At which biaxial strain in the (11-20) plane does the in-plane stress of MgTe (wurtzite) reach -0.9 GPa, within 0.1 GPa? We answer this with PBEsol calculations in VASP. We can run calculations only at -2, -1, +1 and +2 %.

The first run, at +1 %, gives 0.5 GPa. The current result is too high, and more stretching needs more tensile stress. The next run therefore uses -1 % and yields -0.5 GPa. A straight line through the last two runs reaches the target at about -1.8 %. The nearest available setting is -2 %, which gives -0.9 GPa. The result matches the target of -0.9 GPa within the tolerance, and the search stops after three runs.